## Strain along [001] under uniaxial stress as a control on the volume per atom of Zr3HfO8 (P-4m2)

Calculations with MACE-MPA-0 in MACE serve to locate the strain along [001] under uniaxial stress at which Zr3HfO8 (P-4m2) reaches a volume per atom of 11.462 Å³, within 0.010 Å³. The available settings were limited to -2.4, -1.6, -0.8 and 0 %.

At 0 %, the first run yields 11.649 Å³. So far the result is too high, and because stretching a crystal usually gives it more volume, the search moves to −1.6 %. There the calculation gives 11.507 Å³.

Linear estimation from the last two runs gives about −2.11 %. At −2.4 %, the closest setting available, the result is 11.437 Å³. The search ends without a match. Settings −2.4 % and −1.6 % are neighbours and their results bracket 11.462 Å³, yet both fall outside the tolerance. Of the two, −2.4 % comes closest at 11.437 Å³. Linear interpolation puts the target at about −2.11 %.